Let's find, for Hf3TiC4 (Pmmm), the biaxial strain in the (001) plane at which the density is 11.04 g/cm³, allowing 0.03 g/cm³ either way. The calculations are done with PET-OMAD-S in UPET. The runs available to us cover -2, -1, 0, +1 and +2 %, and nothing in between.

At 0 %, the first calculation comes out at 11.19 g/cm³.

So far the result is too high. We know that stretching a crystal usually lowers its density. That points us to +1 %, which comes out at 11.03 g/cm³.

That is within the tolerance, so we stop.

To get exactly 11.04 g/cm³, interpolation between the runs suggests about +0.94 %.